To find which of 13 silicon-doped crystals reaches a substitution energy of 3.23 eV (within 0.10 eV), I calculated candidates one after the other using r2SCAN in the unnamed plane-wave code.

Earlier calculations already give the change in volume per atom of every candidate, listed below.

| candidate | crystal structure | defect | change in volume (%) |
|---|---|---|---|
| Al | fcc | Si-doped, cell of 36 atoms | -0.40 |
| Ti8C5 | R-3m | Si-doped, cell of 26 atoms | 3.82 |
| GaAlAs2 | Cm | Si-doped, cell of 36 atoms | -0.26 |
| TaWC | P3m1 | Si-doped, cell of 27 atoms | 3.12 |
| Zr5Ge3 | P6_3/mcm | Si-doped, cell of 32 atoms | -0.24 |
| AlPt | P2_13 | Si-doped, cell of 32 atoms | -0.23 |
| Zn2GeSnAs4 | I-4 | Si-doped, cell of 40 atoms | -1.65 |
| Zn3Al2Pt3 | Pm | Si-doped, cell of 32 atoms | 0.00 |
| Zn3Al2SnO8 | Cm | Si-doped, cell of 28 atoms | 0.50 |
| Sc2InN3 | P-3m1 | Si-doped, +3% biaxial strain in the (0001) plane, cell of 24 atoms | -1.71 |
| Al5In2As4P3 | R3m | Si-doped, cell of 42 atoms | 0.65 |
| NbAl10Mo | R-3 | Si-doped, cell of 48 atoms | -0.45 |
| SrCu2Sb2 | Cmme | Si-doped, cell of 30 atoms | -1.78 |

Among silicon-doped crystals, a larger change in volume per atom has mostly gone with a higher substitution energy in earlier results. That steered which candidate I picked next. Si-doped Al came first and gave 0.57 eV. Since the result was too low, I moved to a crystal with a larger change in volume per atom, Si-doped TaWC (3.12 %), and got 3.62 eV. Since the result was too high, I moved to a crystal with a smaller change in volume per atom, Si-doped Al5In2As4P3 (0.65 %), and got 2.64 eV. Unfortunately, the search ended without finding it. What the results and the search rule point to is a change in volume per atom between 0.65 % and 3.12 %, and there is no untested candidate left in that range. The closest value was that of Si-doped TaWC, at 3.62 eV.